The longitudinal speed of sound of crystals that contain chromium: a targeted search

The target is a longitudinal speed of sound of 4.09 km/s, within 0.10 km/s, among 10 crystals that contain chromium. The longitudinal speed of sound is obtained for one candidate at a time from SevenNet-0 calculations in SevenNet 0.13.0. For each candidate, the volume per atom has been obtained in earlier calculations. These values are as follows.

| candidate | structure | volume per atom (Å³) |
|---|---|---|
| Cr5W2 | C2/m | 13.06 |
| CrB2 | P6/mmm | 7.67 |
| Cr3FeCo2O8 | R-3m | 10.96 |
| MnCr2As3 | P-3m1 | 16.09 |
| Zr4CrC2N3 | I4/mmm | 12.04 |
| CrMoSi2 | P2_1 | 13.46 |
| CrFeO3 | R3c | 10.42 |
| CrWSi4 | Cmmm | 12.84 |
| ZrTiCrN3 | I4mm | 10.44 |
| Cr2PtW | Ama2 | 14.03 |

For crystals that contain chromium, earlier results indicate that the longitudinal speed of sound is mostly lower where the volume per atom is larger. The choice of the next candidate follows this.

Starting with Zr4CrC2N3, the calculation gives a longitudinal speed of sound of 7.39 km/s. Since the value is too high, a candidate with a larger volume per atom follows, namely Cr2PtW with 14.03 Å³. The calculation gives 4.66 km/s. The result lies above the target. Moving to a larger volume per atom, the next candidate is MnCr2As3, at 16.09 Å³, and it gives 4.11 km/s. This identifies the crystal sought, after three runs.